**Matching a required substitution energy among point defects in crystals that contain cadmium**

Goal: a substitution energy of 1.8 eV, within 0.1 eV, among 8 point defects in crystals that contain cadmium. Candidates are run singly with LDA in GPAW 26.7.0. Earlier calculations give the change in volume per atom for each candidate:

| candidate | crystal structure | defect | change in volume (%) |
|---|---|---|---|
| Cd2TeSe | P3m1 | Bi-doped, cell of 36 atoms | 0.289 |
| LiCd | Fd-3m | Ga-doped, cell of 32 atoms | 0.116 |
| BaCdAsF | P4/nmm | In-doped, cell of 32 atoms | 0.802 |
| Cr2CdS4 | spinel | Bi-doped, cell of 28 atoms | 2.081 |
| ZnCd3S4 | P-43m | In-doped, cell of 32 atoms | 1.208 |
| ZnCdSeS | P3m1 | Ga-doped, cell of 36 atoms | 0.007 |
| CdSe | zinc blende | Te-doped, cell of 32 atoms | 1.188 |
| Zn2Cd3TeS4 | R3m | Be-doped, cell of 30 atoms | -1.609 |

Earlier results for point defects in crystals that contain cadmium mostly pair a larger change in volume per atom with a higher substitution energy. The next candidate is chosen on that basis.

First run: Be-doped Zn2Cd3TeS4, giving -0.3 eV.

The result is below target. Next is Te-doped CdSe, with a larger change in volume per atom of 1.188 %, giving 0.4 eV.

Bi-doped Cr2CdS4 follows, chosen for its larger change in volume per atom of 2.081 %. Result: 1.8 eV.

Bi-doped Cr2CdS4 yields 1.8 eV and satisfies the target of 1.8 eV.